**Screening crystals that contain mercury for a given maximum zone-centre phonon frequency without LO shift**

This section looks for a maximum zone-centre phonon frequency without LO shift of 372.05 cm⁻¹, within 7.00 cm⁻¹, among 8 crystals that contain mercury. We compute the maximum zone-centre phonon frequency without LO shift of each candidate separately, with Stillinger-Weber in LAMMPS. Earlier calculations give the bulk modulus of each candidate. The table lists these values.

```json
[
  {"candidate": "Zn4Hg4Te5S3 (P3m1)", "bulk modulus (GPa)": 62.39},
  {"candidate": "HgCdSe2 (Cm)", "bulk modulus (GPa)": 52.59},
  {"candidate": "Cd2Hg2TeS3 (P3m1)", "bulk modulus (GPa)": 58.26},
  {"candidate": "Zn2Hg4Te3S3 (P3m1)", "bulk modulus (GPa)": 65.68},
  {"candidate": "Cd3HgSeS3 (Pm)", "bulk modulus (GPa)": 60.77},
  {"candidate": "Hg4TeSe3 (P3m1)", "bulk modulus (GPa)": 48.09},
  {"candidate": "ZnCdHgS3 (P3m1)", "bulk modulus (GPa)": 76.99},
  {"candidate": "Hg4Se3S (Cm)", "bulk modulus (GPa)": 55.34}
]
```

Earlier work on crystals that contain mercury shows a trend. A higher bulk modulus mostly comes with a higher maximum zone-centre phonon frequency without LO shift. The next candidate is chosen with this in mind.

We start with Zn2Hg4Te3S3. The calculated maximum zone-centre phonon frequency without LO shift is 431.14 cm⁻¹. Since the result is too high, Cd3HgSeS3 comes next. Its bulk modulus of 60.77 GPa is lower. The calculation gives 371.16 cm⁻¹. This meets the target of 372.05 cm⁻¹, so the search ends here.